Let's find which pressure brings the lattice parameter a of GaB3PN3 (Pmm2) to 2.8003 Å, within 0.0010 Å. The calculations use GFN1-xTB in tblite 0.8.0. We can only run the calculation at a fixed set of settings, namely 0, 2, 4 and 8 GPa.

At 0 GPa, the first calculation comes out at 2.8226 Å. The current value is too high. It is known that pressure usually shortens the lattice parameters. Following that, the next setting is 2 GPa, with a result of 2.8181 Å. Using a straight line through the two latest runs, we'd expect the target at about 9.9 GPa. We run the nearest setting, 8 GPa, and get 2.7996 Å. That is within the tolerance, so the search ends here, after three runs.